In this exercise, we look for the pressure at which Y2Br3N (Ibam) has a lattice parameter c of 6.0196 Å, to within 0.0060 Å. The calculations use PBEsol in VASP. In this exercise, calculations are limited to 0, 1.5, 3 and 4.5 GPa.

We start at 0 GPa and get 6.1461 Å.
The current value is too high. We know that pressure usually shortens the lattice parameters. That points to 3 GPa as the next setting, and it gives 6.0586 Å.
Fitting a straight line through the last two runs gives about 4.3 GPa for the target. The next run is therefore at 4.5 GPa, the nearest available setting, and gives 6.0202 Å.
We are within the tolerance now, so the search stops here after three runs.